The aim of this part was to find the share of Sc replaced by Al at which the mean nearest-neighbour distance of Sc3InO6 (Cm) reached 1.916 Å, within 0.010 Å. To answer this, calculations were run with r2SCAN in VASP. Calculations could be done only for the settings 0, 33.3, 66.7 and 100 %, and no values between or beyond these were available.

A first run was made at 100 %. It gave 1.853 Å. With the first result too low at the outermost setting, only one direction was left to search. I then ran 66.7 %, and it gave 1.922 Å. This was within the tolerance of the target, so the search ended. Interpolating between the runs, exactly 1.916 Å would have been reached at about 69.6 %.